Goal: find the share of In replaced by Ga at which the lattice parameter a of InSb (zinc blende) reaches 6.261 Å, within 0.020 Å. Calculations with PET-OMAD-S in UPET are used to answer this. Runs can be done at 0, 25, 50, 75 and 100 % only.

Run 1, at 25 %, comes out at 6.414 Å.

The value lies above the target. Since one run cannot tell which direction helps, a second is made at 0 %, with 6.517 Å.

Wrong direction. Switching to the other side, 75 % gives 6.214 Å.

Bracketed by 25 % and 75 %. Next is 50 %, which sits between them, with 6.317 Å.

No setting meets the tolerance. 50 % and 75 % are neighbours and bracket 6.261 Å, yet both miss. The nearer one is 75 %, with 6.214 Å. Linear interpolation puts the target at roughly 64 %.

Runs so far, in chronological order:

| share replaced (%) | a (Å) |
|---|---|
| 25 | 6.414 |
| 0 | 6.517 |
| 75 | 6.214 |
| 50 | 6.317 |